**Tuning the in-plane stress of AlGaAg2Se4 (I-4) by biaxial strain in the (001) plane**

The target is an in-plane stress of −0.4 GPa for AlGaAg2Se4 (I-4), with a tolerance of 0.1 GPa. The biaxial strain in the (001) plane is varied between runs, each calculated with r2SCAN in VASP 6.6.1. At settings other than -1.6, -0.8, +0.8 and +1.6 %, no runs could be done.

A first run is made at −1.6 %. It gives −0.9 GPa.
The current result is too low, and more stretching needs more tensile stress. This fixes the side on which the next setting is chosen. At −0.8 % the calculation gives −0.4 GPa.
Since this value satisfies the tolerance, the search terminates after two runs.